Here 12 crystals that contain manganese are screened for a shear modulus of 69.75 GPa, with a tolerance of 3.00 GPa, by calculating one candidate after the other with SevenNet-l3i5 in SevenNet. The table below lists the volume per atom for each candidate, taken from earlier calculations.

<table>
<tr><th>candidate</th><th>volume per atom (Å³)</th></tr>
<tr><td>TiVMnFe (P4mm)</td><td>12.536</td></tr>
<tr><td>MnCoSb4 (P2/m)</td><td>21.683</td></tr>
<tr><td>MnWMoB2 (Cmmm)</td><td>10.625</td></tr>
<tr><td>MnFe2Ni7Pd2 (Pmm2)</td><td>11.994</td></tr>
<tr><td>Mn2Ni9Pt (Cmmm)</td><td>11.419</td></tr>
<tr><td>Mn2Ni4AuSi (R-3m)</td><td>12.449</td></tr>
<tr><td>VMn (CsCl type)</td><td>11.884</td></tr>
<tr><td>MnFeNiPd (Pmmm)</td><td>12.688</td></tr>
<tr><td>Mn2AgPdAs2 (P-4m2)</td><td>16.644</td></tr>
<tr><td>MgMn2B2 (Cmmm)</td><td>10.045</td></tr>
<tr><td>Mn3BeSe4 (P-43m)</td><td>23.904</td></tr>
<tr><td>Mn2InB2 (Cmmm)</td><td>10.729</td></tr>
</table>

Since earlier results for crystals that contain manganese show that a larger volume per atom mostly comes with a lower shear modulus, that relation is used to decide which candidate to try. For the first candidate, Mn3BeSe4, the calculated shear modulus is 14.65 GPa. That is too low, so the next candidate should have a volume per atom that is smaller: Mn2AgPdAs2, with 16.644 Å³. It gives 11.61 GPa. The result for Mn2AgPdAs2 moved away from the target, against the rule of thumb, so the volume per atom is evidently not all that matters. The search continues regardless. As the result lies below the target, the search continues with MgMn2B2, where the volume per atom is smaller at 10.045 Å³, and obtains 82.95 GPa. The last two results, joined by a straight line, suggest a volume per atom of about 11.266 Å³. That makes Mn2Ni9Pt the next choice, with 11.419 Å³, and it returns 69.47 GPa. This crystal fits the requirement, so no further candidates need to be checked.